## Finding a crystal with the wanted mean nearest-neighbour distance among crystals that contain lead

This search covers 9 crystals that contain lead. The goal is a mean nearest-neighbour distance of 2.178 Å within 0.040 Å, and we calculate candidates one at a time using MACE-MPA-0 in MACE. For every candidate, the mean atomic mass is known in advance. Here they are:

```
candidate,structure,mean atomic mass (u)
SnPb4TeSe4,R3m,139.1
CaZr2PbO6,R3m,52.6
Cs4CaPb3Br12,Im-3m,107.6
Cs2Pb2Br3Cl3,P-4m2,102.6
Zn2PbS3,P-3m1,72.4
ZrSnPb2O6,Cm,72.0
Pb4Te2SeS,P3m1,149.4
MgPb4Se4S,I4mm,120.1
Sc2NbPbO6,R32,48.6
```

To pick the next candidate, it helps that in earlier results for crystals that contain lead, those with a higher mean atomic mass mostly had a larger mean nearest-neighbour distance. The search begins with Zn2PbS3. Its mean nearest-neighbour distance is 2.631 Å. The value lies above the target, and CaZr2PbO6, whose mean atomic mass of 52.6 u is lower, is tried next. The result is 2.121 Å. Too low a value calls for a higher mean atomic mass. The candidate ZrSnPb2O6, with 72.0 u, is calculated next and gives 2.122 Å. We are closing this search with no hit. Judging by the results so far and the rule we searched by, the mean atomic mass of the wanted crystal should lie between 72.0 u and 72.4 u. None of the untried candidates has a mean atomic mass in that interval. The closest was ZrSnPb2O6, with 2.122 Å.